# Crystals of three elements: selection by density

Among 15 crystals of three elements, a crystal is sought whose density is 6.63 g/cm³, within 0.20 g/cm³. Each candidate is calculated in turn with LDA, using SIESTA.

Each candidate's mean atomic mass is known beforehand and given in the table.

```
candidate	structure	mean atomic mass (u)
B2SbAs	P-4m2	55
Ca3SnTe4	Pm-3m	94
WMoSe4	P-3m1	99
MgZn2O3	P3m1	34
ScAlN2	I4_1/amd	25
InTlP2	P4/mmm	95
Sc3AlN4	P-43m	27
Ta3NbSi4	Pmm2	94
PbBi6S10	R-3m	105
Zr2CN	Fmmm	52
In2AsN	R3m	80
LiInSe2	Pna2_1	70
WGeO4	P4/mmm	53
MoSnSe4	P2/m	88
ScAuGe	half-Heusler	105
```

Previous calculations on crystals of three elements show a tendency for the density to be higher when the mean atomic mass is higher, and this informs the selection.

Starting with In2AsN, the result is 6.27 g/cm³. The value lies below the target. The next candidate has a higher mean atomic mass: MoSnSe4, at 88 u, which gives 6.50 g/cm³. The target is met by MoSnSe4, with a value of 6.50 g/cm³.